### Searching among crystals that contain silver for a given mean nearest-neighbour distance

Calculations with PBE, carried out in the unnamed plane-wave code for one candidate after another, are used to find which of 10 crystals that contain silver has a mean nearest-neighbour distance of 3.3152 Å within 0.0400 Å. The table below lists the mean atomic mass of each candidate, which is already known.

| candidate | structure | mean atomic mass (u) |
|---|---|---|
| Mg6InAg | P4/mmm | 46.06 |
| Al6NiAg3 | P-3m1 | 54.42 |
| Ca2AgOsO6 | Fm-3m | 47.42 |
| InAgS2 | I-42d | 71.70 |
| LaAgO2 | P6_3/mmc | 69.69 |
| AgSb3 | Cu3Au type | 118.29 |
| KAgHN | R3m | 40.50 |
| KIn2AgTe4 | I-4 | 110.88 |
| CaLaAg4Ge4 | C2/m | 90.10 |
| InNi2Ag | P4/mmm | 85.02 |

Among crystals that contain silver, a higher mean atomic mass has mostly gone together with a larger mean nearest-neighbour distance in earlier results, and the search makes use of this.

The search starts with InAgS2. Its mean nearest-neighbour distance is 2.5255 Å. Being too low, the value points to a higher mean atomic mass. Accordingly, AgSb3 (118.29 u) is calculated next, giving 3.3109 Å. Since this falls within the tolerance, the search is complete and this crystal is the answer.